At which biaxial strain in the (001) plane does the volume per atom of WMoSe2S2 (Pm) reach 18.6 Å³, within 0.1 Å³? Calculations with GFN1-xTB in tblite 0.8.0 are used to find out. The accessible settings are limited to -1.5, 0, +1.5 and +3 %.

Run one is made at 0 % and gives 18.1 Å³.

It is established that stretching a crystal usually gives it more volume. With the value so far too low, the search continues at +1.5 %. The result is 18.6 Å³. The target was 18.6 Å³. This result is within the tolerance, so no further run is needed.